# Selecting from crystals that contain tungsten by maximum zone-centre phonon frequency without LO shift

The target is a maximum zone-centre phonon frequency without LO shift of 692 cm⁻¹, within 20 cm⁻¹. The candidates are 9 crystals that contain tungsten. Each is calculated in turn with PET-MAD-S 1.6 in UPET.

The volumes per atom below are taken from earlier calculations, one per candidate.

```
candidate  structure  volume per atom (Å³)
NbWSiC          Pmm2                  13.6
W5Se8           C2/m                  19.8
LiLaW2Se8        I-4                  27.1
TiWO4           Cmmm                  10.8
TaWO4          I-4m2                  11.4
NbWMoSi6        Fmm2                  13.7
RuWC2           P3m1                  12.3
WMoSe6          P4mm                  32.2
ZrWC2           Pmm2                  11.9
```

We limit the rule to crystals that contain tungsten. For these, earlier results show that a larger volume per atom mostly means a lower maximum zone-centre phonon frequency without LO shift. The next candidate is chosen accordingly.

The first calculation is for W5Se8. It yields 288 cm⁻¹.

Too low. The next candidate needs a smaller volume per atom. We take TiWO4, at 10.8 Å³. The result is 693 cm⁻¹.

This crystal meets the target of 692 cm⁻¹. The search stops here.